At which biaxial strain in the (0001) plane does the band gap of BN (wurtzite) come to 4.98 eV, within a tolerance of 0.02 eV? This is established through calculations with PBE using Quantum ESPRESSO. The set of permitted settings comprises -2.4, -1.2, 0, +1.2 and +2.4 % and nothing beyond these.

A first calculation is carried out at 0 % and returns 5.22 eV. This value is too high, and a single run does not indicate in which direction to proceed. A second run is therefore made at +1.2 %, giving 5.30 eV. A straight line through the last two runs reaches the target at about -3.6 %. The nearest available setting is -2.4 %, which gives 4.98 eV. The result is therefore close enough to the target of 4.98 eV, and the search ends after three runs.